At which share of Mg replaced by Ca does the lattice parameter c of MgC2 (P4_2/mnm) reach 5.2948 Å, within 0.0200 Å? Calculations with PET-OMAD-S in UPET 0.3.1 answer this question. At present, runs can be set up at 0, 25, 50, 75 and 100 % only.

The search begins at 75 %, which gives 5.1679 Å. Since the value is too low and the direction is not yet known, a second run follows at 50 %, giving 5.1622 Å. As the last step led away from the target, 100 % is tried next, giving 5.2846 Å. With this, the search is complete after three runs.